# Finding the pressure that gives Cs2AgBiBr6 (Fm-3m) a set width of the top valence band

Task: find the pressure at which the width of the top valence band of Cs2AgBiBr6 (Fm-3m) reaches 2.8 eV within 0.1 eV, using PBE calculations in the unnamed code. Runs can be made at -2, -1, 0, 1.8, 4.2, 9, 18 and 30 GPa only.

First, at 0 GPa, the result is 1.1 eV. The value falls short of the target. A second run at -2 GPa, to find the direction, gives 0.6 eV. A straight line through the last two runs reaches the target near 6.8 GPa. The nearest available setting, 9 GPa, gives 1.8 eV. A linear estimate puts the target at about 18.2 GPa, so 18 GPa is next and gives 2.3 eV. Drawing a straight line through the last two results gives roughly 27.0 GPa. The closest setting, 30 GPa, yields 2.8 eV. The target of 2.8 eV is met within the tolerance, and the search stops here.

Each run described so far appears below, first to last.

| pressure (GPa) | top valence band width (eV) |
|---|---|
| 0 | 1.1 |
| -2 | 0.6 |
| 9 | 1.8 |
| 18 | 2.3 |
| 30 | 2.8 |